## Finding the biaxial strain in the (001) plane that gives Mn2CoNiP2 (Pmn2_1) the wanted maximum atomic spin moment

We want to find the biaxial strain in the (001) plane at which Mn2CoNiP2 (Pmn2_1) has a maximum atomic spin moment of 2.577 μB, give or take 0.009 μB. To find it, we run PBEsol in VASP 6.6.1. Runs exist for 0, +1.5, +3 and +4.5 %. Those are the only settings we can pick from.

We start at 0 % and get 2.455 μB. So the opening run was at the edge of the range, and it gave too low a value. There is no room to go further out, which means every remaining candidate is on one side. We take +1.5 % next and get 2.516 μB.

Using a straight line through the two latest runs, we'd expect the target at about +3.0 %. We run the nearest setting, +3 %, and get 2.574 μB. This is close enough to the target of 2.577 μB, and we can stop.